We want to find the share of Hf replaced by Na at which ScHf2Nb (Pmm2) has a lattice parameter b of 4.9800 Å, within 0.0005 Å. To find it, we use calculations with PBE, carried out in VASP. Calculations are available only at the following settings: 0, 6.25, 12.5 and 25 %.

A first run at 25 % yields 4.9308 Å. Since the first run already sat at one end of the range of settings and its value was too low, the remaining candidates all lie on one side of it. Of these, 6.25 % comes next, and it gives 4.9816 Å. One of the runs at 6.25 % and 25 % is above the target and the other below, so 12.5 %, between them, comes next. It gives 4.9803 Å. This is within the tolerance of the target, so the search ends here.